## Searching among crystals of space group R3m for a chosen maximum zone-centre phonon frequency without LO shift

We search 14 crystals of space group R3m for one with a maximum zone-centre phonon frequency without LO shift of 304.2 cm⁻¹, give or take 20.0 cm⁻¹, running PET-OMat-S+D3(BJ) in UPET 0.3.1 for one candidate at a time. For each candidate, the mean nearest-neighbour distance is already known from earlier calculations. The table collects these values.

<table>
<tr><th>candidate</th><th>mean nearest-neighbour distance (Å)</th></tr>
<tr><td>SnSb2Te2Se2</td><td>2.93</td></tr>
<tr><td>Y2Sc3In2N7</td><td>2.30</td></tr>
<tr><td>Al2O3</td><td>1.87</td></tr>
<tr><td>MoTeS</td><td>2.52</td></tr>
<tr><td>K4CdAsP</td><td>2.93</td></tr>
<tr><td>Sc2GaIn2N5</td><td>2.24</td></tr>
<tr><td>Cd4Te2SeS</td><td>2.67</td></tr>
<tr><td>Zn2NCl</td><td>2.05</td></tr>
<tr><td>In7Sb3As4</td><td>2.69</td></tr>
<tr><td>Al2Ga2InP5</td><td>2.37</td></tr>
<tr><td>ScSb3Te3Se3</td><td>2.88</td></tr>
<tr><td>Cd4HgS5</td><td>2.54</td></tr>
<tr><td>Al4GaP5</td><td>2.36</td></tr>
<tr><td>InSb3Te3Se3</td><td>2.91</td></tr>
</table>

Among crystals of space group R3m, a larger mean nearest-neighbour distance mostly goes with a lower maximum zone-centre phonon frequency without LO shift, according to earlier results. The search uses this to pick candidates.

Starting candidate SnSb2Te2Se2. Result: 177.8 cm⁻¹.

We need a higher value and turn to In7Sb3As4, with a smaller mean nearest-neighbour distance of 2.69 Å. It returns 212.8 cm⁻¹.

A straight line through the last two results puts the target at a mean nearest-neighbour distance of about 2.06 Å. Of the candidates left, Zn2NCl comes nearest (2.05 Å) and gives 580.6 cm⁻¹.

We fit a straight line to the last two results and find a mean nearest-neighbour distance of about 2.53 Å. Among the rest, MoTeS (2.52 Å) is nearest. It gives 427.0 cm⁻¹.

The result lies above the target. Next is Cd4Te2SeS, whose mean nearest-neighbour distance is larger (2.67 Å), and it yields 262.1 cm⁻¹.

Linear estimate: a mean nearest-neighbour distance of about 2.63 Å. Nearest remaining candidate: Cd4HgS5 (2.54 Å). Result: 295.4 cm⁻¹.

The result meets the target of 304.2 cm⁻¹, so this crystal is the answer.